**Tuning the elastic constant C11 of GaAlN2 (P-4m2) by biaxial strain in the (001) plane**

I want the biaxial strain in the (001) plane at which the elastic constant C11 of GaAlN2 (P-4m2) reaches 364.2 GPa, within 1.0 GPa. I calculate it with PBEsol in Quantum ESPRESSO 7.5. I can only run the calculation at 0, +0.8, +1.6 and +2.4 %.

Starting point 0 %. Result: 382.2 GPa. Since the first run sat at an extreme setting and gave too high a value, only one direction is left to search. The next run used +0.8 %. It gave 373.4 GPa. The last two points, joined by a straight line, put the target near +1.64 %. Closest available: +1.6 %. It gives 364.5 GPa. That is within the tolerance, so I stop here.